Which of 10 crystals that contain zirconium has a maximum zone-centre phonon frequency without LO shift of 626 cm⁻¹, within 10 cm⁻¹? We calculate the maximum zone-centre phonon frequency without LO shift for one candidate at a time, with PET-OMAD-S in UPET.

The mean atomic mass of every candidate is already known. The table lists it.

| candidate | mean atomic mass (u) |
|---|---|
| Zr6C5 (C2/m) | 55 |
| Zr2TiNbSi4 (Pmmm) | 54 |
| ZrHf2TiN4 (P2/m) | 69 |
| ZrMoSiGe (P4/mmm) | 72 |
| ZrVCN (R3m) | 42 |
| ZrVRe (Imma) | 109 |
| Zr2HfN3 (P-6m2) | 67 |
| Zr2Nb2MoN5 (R3m) | 53 |
| Zr2AlRh4Bi (R-3m) | 104 |
| Zr3MoC4 (C2/m) | 52 |

For crystals that contain zirconium, earlier results link the two properties: when the mean atomic mass is higher, the maximum zone-centre phonon frequency without LO shift is mostly lower. We choose candidates with this in mind. The first candidate is Zr2AlRh4Bi. Its maximum zone-centre phonon frequency without LO shift comes out as 344 cm⁻¹. Below the target. Next comes Zr2HfN3, with a lower mean atomic mass of 67 u. It gives 635 cm⁻¹. So this crystal is the one we want. The search ends.